Using GPAW 26.7.0 with MS2, we calculate the electron affinity of 15 single layers, one at a time, until one reaches 4.1 eV within 0.1 eV. All structures had been relaxed with PBE before these calculations.

From earlier calculations, the candidates have the following values of band gap.

```
candidate,band gap (eV)
BiSb5Te9,0.72
SnBrN,1.54
MnBiSbTe4,0.60
WMoS4,1.72
HfSnS4,0.71
WMoTe4,1.08
HfS2,1.56
HfBrN,2.29
Ge2SeS,1.45
PbO,2.68
GeSnSe2S2,0.52
SiGeSe2S2,0.35
CrMoGe2Te6,0.35
VReS4,1.16
YBiI6,3.21
```

For single layers, earlier results suggest that the electron affinity is mostly smaller where the band gap is larger, and the search follows this trend.

Starting with VReS4, we obtain an electron affinity of 4.6 eV.

The result is above the target. Next is HfS2, with a larger band gap of 1.56 eV, giving 5.1 eV.

The result for HfS2 moved away from the target, against the rule of thumb, so the band gap is not all that counts. We continue the search. To bring the value down, the search moves to a larger band gap and takes HfBrN (2.29 eV), which gives 4.1 eV.

This crystal is the one we were looking for, and the search ends here after three runs.